Among 12 crystals that contain aluminium, the question is which has a formation energy of −0.4784 eV/atom, within 0.0300 eV/atom. To answer it, candidates are calculated in turn with r2SCAN in the unnamed plane-wave code. Previous calculations provide the mean nearest-neighbour distance of each candidate. They are listed in the table below.

| candidate | structure | mean nearest-neighbour distance (Å) |
|---|---|---|
| Ta2Al5Rh | P4/mmm | 2.720 |
| Al3Ga2In3As2P6 | P1 | 2.412 |
| TiAl | R-3m | 2.858 |
| AlGa4P5 | Imm2 | 2.361 |
| MgAlGaSe4 | I-4 | 2.429 |
| Zn2AlGaIn2O8 | R3m | 1.961 |
| Ti2AlCu | I4/mmm | 2.762 |
| ZnAlCuSb2 | Pmmm | 2.680 |
| Nb3Al3C5 | P6_3/mmc | 2.090 |
| Al2Ni5Pt | I4/mmm | 2.534 |
| AlGa3As2P2 | Cm | 2.389 |
| AlInBP3 | Cm | 2.155 |

For crystals that contain aluminium, previous results suggest a simple guide: where the mean nearest-neighbour distance is larger, the formation energy is mostly higher as well. The candidates are picked with this in mind.

First calculated is TiAl, and the result is −0.2034 eV/atom. Since the result lies above the target, we turn to a crystal with a smaller mean nearest-neighbour distance. This is Ta2Al5Rh, at 2.720 Å, and it gives −0.2966 eV/atom. The last two points, on a straight line, reach the target at a mean nearest-neighbour distance near 2.451 Å. The nearest candidate still untried is MgAlGaSe4 (2.429 Å), which gives −1.0527 eV/atom. A linear estimate from the last two results places the target near a mean nearest-neighbour distance of 2.650 Å. The closest remaining candidate is ZnAlCuSb2, at 2.680 Å. It gives 0.2533 eV/atom. Joining the last two results by a straight line, the target falls at a mean nearest-neighbour distance of roughly 2.539 Å. Among those left, Al2Ni5Pt with 2.534 Å is nearest, and its result is −0.4913 eV/atom. This crystal is the one that was looked for, so the search ends here.